The goal is a crystal with a Young's modulus of 347.1 GPa. A deviation of up to 6.0 GPa is accepted. There are 10 crystals of space group I-42d to choose from. We calculate them one by one with MACE-MPA-0 in MACE 0.3.16.

Earlier calculations give the volume per atom of each candidate. The table lists these values.

\begin{tabular}{lr}
\hline
candidate & volume per atom (Å³) \\
\hline
Ge2SnN4 & 12.906 \\
CdGeAs2 & 26.335 \\
InSn3 & 28.253 \\
ScAgS2 & 24.741 \\
CdGeP2 & 23.202 \\
BeGeN2 & 9.462 \\
Ga2SiSe & 23.588 \\
CdGeN2 & 13.511 \\
LiGaSe2 & 24.188 \\
Mg2GeO4 & 12.601 \\
\hline
\end{tabular}

Earlier work on crystals of space group I-42d shows a trend. A larger volume per atom mostly comes with a lower Young's modulus. The next candidate is chosen with this in mind.

The search begins with Mg2GeO4, which gives a Young's modulus of 103.9 GPa. The value falls short of the target. A smaller volume per atom is called for. BeGeN2 has 9.462 Å³ and gives 347.6 GPa. This is the crystal that was looked for. The search took two runs.